### The band gap of crystals that contain magnesium and the search for a match

This search runs through 11 crystals that contain magnesium, one calculation at a time, until one has a band gap of 2.1 eV, within 0.1 eV. All calculations use PBEsol in Quantum ESPRESSO. Previous calculations have established the formation energy of every candidate. These values are collected in the following table.

<table>
<tr><th>candidate</th><th>structure</th><th>formation energy (eV/atom)</th></tr>
<tr><td>MgTiO3</td><td>R3c</td><td>−3.0370</td></tr>
<tr><td>MgSe</td><td>NiAs type</td><td>−1.2517</td></tr>
<tr><td>Mg3HgSe4</td><td>P-43m</td><td>−0.9482</td></tr>
<tr><td>Mg4CuAs3</td><td>P-6m2</td><td>−0.2210</td></tr>
<tr><td>Mg2ZnO3</td><td>I4/mmm</td><td>−2.3161</td></tr>
<tr><td>Mg3AsP</td><td>Cmme</td><td>−0.4550</td></tr>
<tr><td>MgGeP2</td><td>R-3m</td><td>−0.1361</td></tr>
<tr><td>Mg2SeS</td><td>P4/mmm</td><td>−1.3579</td></tr>
<tr><td>La2MgGeO6</td><td>R-3</td><td>−2.9387</td></tr>
<tr><td>MgBeCdS3</td><td>P3m1</td><td>−0.9408</td></tr>
<tr><td>Mg6AsP3</td><td>R-3m</td><td>−0.4635</td></tr>
</table>

Among crystals that contain magnesium, a higher formation energy has mostly gone together with a smaller band gap in earlier results, and the search makes use of this.

1. Starting with Mg3HgSe4, we find a band gap of 1.3 eV.
2. The result is below the target. Turning to a crystal with a lower formation energy, we pick Mg2SeS (−1.3579 eV/atom) and get 2.1 eV.

The target of 2.1 eV has now been reached closely enough, and this crystal ends the search after two runs.